**Searching among crystals of two elements for a target maximum zone-centre phonon frequency without LO shift**

This search goes through 12 crystals of two elements looking for a maximum zone-centre phonon frequency without LO shift of 293.9 cm⁻¹ (tolerance 20.0 cm⁻¹). Each candidate is calculated on its own, using r2SCAN+rVV10 in VASP 6.6.1. For a start, here is the volume per atom of each candidate from earlier calculations.

| candidate | structure | volume per atom (Å³) |
|---|---|---|
| GaAs | zinc blende | 22.538 |
| GaN | zinc blende | 11.365 |
| CO2 | Cmce | 13.085 |
| TiS2 | CdI2 type | 19.244 |
| MgSc | CsCl type | 23.132 |
| YPt3 | Cu3Au type | 17.063 |
| SnAs | rock salt | 23.521 |
| InS | P-6m2 | 26.309 |
| TiSe2 | CdI2 type | 22.082 |
| GeS | Pnma | 21.182 |
| SnO2 | rutile | 12.068 |
| CoSi2 | fluorite | 12.453 |

For crystals of two elements, past results show volume per atom and maximum zone-centre phonon frequency without LO shift mostly moving in opposite directions: a larger volume per atom, a lower maximum zone-centre phonon frequency without LO shift. That steers the search.

1. The first run is GaN, giving 547.3 cm⁻¹.
2. Since the value exceeds the target, the next candidate is CoSi2, whose volume per atom is larger at 12.453 Å³. Its result is 354.6 cm⁻¹.
3. From a straight line through the last two results, we'd want a volume per atom near 12.796 Å³. CO2 comes nearest (13.085 Å³) and gives 2409.4 cm⁻¹.
4. That went the wrong way for CO2. Volume per atom clearly isn't the whole story, but the search goes on. Since the value exceeds the target, the next candidate is InS, whose volume per atom is larger at 26.309 Å³. Its result is 297.0 cm⁻¹.

That matches 293.9 cm⁻¹ within the tolerance, so this is our crystal.